Below, the pressure is varied for Cu (fcc) until its density lies within 0.040 g/cm³ of 9.620 g/cm³. The calculations were done in LAMMPS with EAM. Calculations are available only at the following settings: 0, 4, 8, 12 and 16 GPa.

The search begins with a run at 0 GPa. The result is 8.934 g/cm³. At this point the result is too low. It is known that pressure raises the density. The search therefore continues with 8 GPa, and the value becomes 9.410 g/cm³. From a linear estimate based on the last two runs, the target should lie at about 11.5 GPa. Running at 12 GPa, the closest available setting, gives 9.623 g/cm³. This meets the target within the tolerance. In total the search took three runs.